Finding the strain along [001] under uniaxial stress that gives SiGe5N8 (Pm) a target band gap

For SiGe5N8 (Pm), the band gap should come to 2.25 eV, within 0.01 eV. Calculations with PBEsol+D3(BJ) in SIESTA 5.4.2 determine the strain along [001] under uniaxial stress needed. The geometries come from an earlier relaxation with PBE. Calculations are available only at the following settings: -2, -1, 0, +1 and +2 %.

A first calculation at 0 % yields 2.20 eV. This is too low, and one run does not show which way to go. A second run at -2 % gives 2.27 eV. The linear estimate from the last two runs is about -1.4 %. We take -1 %, the nearest setting available, and obtain 2.25 eV. Here the result meets the tolerance, and the search ends.